This record addresses the following question: at which biaxial strain in the (001) plane does the volume per atom of Cu3AsS4 (P-43m) reach 18.89 Å³, within 0.02 Å³? The answer is determined by calculations with BEEF-vdW in VASP 6.6.1. Results exist for the settings -2.4, -1.6, -0.8 and 0 % only. Intermediate settings were not computed.

The first run, at 0 %, gives 19.25 Å³.

As stretching a crystal usually gives it more volume, and the value obtained so far was too high, the search continued with -1.6 %. The result was 19.02 Å³.

On a straight line through the last two results, the target lies at approximately -2.50 %. At -2.4 %, the closest available setting, the value is 18.89 Å³.

With this result the target of 18.89 Å³ is met within the tolerance, and the search ends.